This memo describes a search for the strain along [100] under uniaxial stress at which Ir2RuWO8 (Cmm2) has a mean nearest-neighbour distance of 1.963 Å, with a tolerance of 0.001 Å. The calculations use PET-MAD-S 1.6 in UPET. Only the following settings can be evaluated: 0, +1, +2 and +3 %.

The starting point is 0 %. The result there is 1.954 Å. With the result too low, the next setting is chosen on the side indicated by physics: stretching a crystal usually moves its atoms apart. The run at +2 % returns 1.963 Å. The result agrees with the target of 1.963 Å within the tolerance, so no further runs are needed.